Biaxial strain in the (001) plane as a route to a target volume per atom in CoNi2PtSi4 (Pm)

This search looks for the biaxial strain in the (001) plane at which the volume per atom of CoNi2PtSi4 (Pm) equals 13.047 Å³, to within 0.030 Å³. All runs are done with r2SCAN in GPAW. Runs can only be done at -1.2, 0, +1.2 and +2.4 %.

The first run, at 0 %, gives 12.687 Å³.
So far the result is too low. It is known that stretching a crystal usually gives it more volume. This points to +2.4 % as the next setting, which gives 13.031 Å³.
That meets the target within the tolerance, so the search finishes with two runs.